Calculations at the LDA level in SIESTA were used to locate the biaxial strain in the (0001) plane at which Mo2TeSeS2 (P3m1) attains a volume per atom of 19.042 Å³, to within 0.040 Å³. Runs can be carried out only at -3, -2, -1 and 0 %, with no intermediate settings.

A first calculation at -3 % gives a value of 18.465 Å³. With the current value too low, the choice of the next setting follows from the fact that stretching a crystal usually gives it more volume. Accordingly, -1 % is calculated next and yields 19.049 Å³. The value is within the tolerance, which ends the search.